**Searching crystals that contain oxygen for a crystal with a given shear modulus**

Which of 12 crystals that contain oxygen has a shear modulus of 83.1 GPa, within 3.0 GPa? We calculate the shear modulus one candidate at a time with r2SCAN in the unnamed plane-wave code. Earlier calculations give the volume per atom for each candidate, as the table lists.

| candidate | volume per atom (Å³) |
|---|---|
| Sr4GeSnO8 (C2/m) | 13.8 |
| LaScFeBiO6 (R3) | 12.9 |
| CuScO2 (P6_3/mmc) | 12.7 |
| LiAgO (I4/mmm) | 13.2 |
| LuGa2InO6 (P-3m1) | 11.7 |
| GeO2 (P4_2/mnm) | 9.3 |
| BaBe3O4 (P-62c) | 10.8 |
| BaCaW2O8 (I-4) | 15.0 |
| CaMg2Hg3O6 (C2/m) | 14.5 |
| ZrHfSi2O8 (I-4m2) | 10.9 |
| Fe3O4 (Fd-3m) | 10.8 |
| Ta2O5 (Pmmn) | 13.8 |

The search relies on earlier results for crystals that contain oxygen, in which a larger volume per atom mostly comes with a lower shear modulus.

Our first calculation, for GeO2, yields a shear modulus of 148.6 GPa.

Too high. We therefore turn to CuScO2, whose volume per atom is larger at 12.7 Å³, and obtain 49.2 GPa.

The linear estimate through the last two points is a volume per atom of 11.5 Å³. The nearest candidate still open is LuGa2InO6, with 11.7 Å³. The result is 83.4 GPa.

This crystal meets the criterion, and the search closes.